The task: find the biaxial strain in the (0001) plane at which MoSeS (R3m) has a band gap of 0.687 eV, to within 0.007 eV. Each run is an rVV10 calculation in VASP 6.6.1. Before these calculations, the structures had been relaxed with a different method, PBE+D3(BJ). Keep in mind that runs can be done at -3, -2, -1 and 0 % and nowhere in between.

We start at −1 % and get 0.673 eV. This is below the target, but one point does not give a direction. A second run at 0 % gives 0.644 eV. That step went the wrong way, so we try −2 %, on the other side. It gives 0.708 eV. The target of 0.687 eV lies between the results for −2 % and −1 %, yet both miss the tolerance. We therefore report −1 %, the closer one, with 0.673 eV. Drawing a line between the two results, we would reach the target near −1.4 %.